This section identifies which of 8 crystals of space group P-43m reaches a lattice parameter a of 6.4331 Å to within 0.0400 Å. Each candidate is calculated in turn with SG4 in VASP 6.6.1. The mean atomic mass, known beforehand for all candidates, is given in the table below.

| candidate | mean atomic mass (u) |
|---|---|
| MgHg3Te4 | 142.06 |
| Ga3InAs4 | 77.96 |
| Ga3InSb4 | 101.38 |
| ZnHg3Te4 | 147.19 |
| MgBe7C4 | 11.29 |
| Mg3HgTe4 | 97.99 |
| Hg3PbTe4 | 164.92 |
| Ga3InP4 | 55.99 |

The choice of candidates follows a trend from earlier results for crystals of space group P-43m: a higher mean atomic mass mostly comes with a larger lattice parameter a.

MgBe7C4 is calculated first and gives a lattice parameter a of 4.4788 Å.

The value is too low. We therefore turn to ZnHg3Te4, whose mean atomic mass is higher at 147.19 u, and obtain 6.4002 Å.

The search is thus complete after two runs, with this crystal as the result.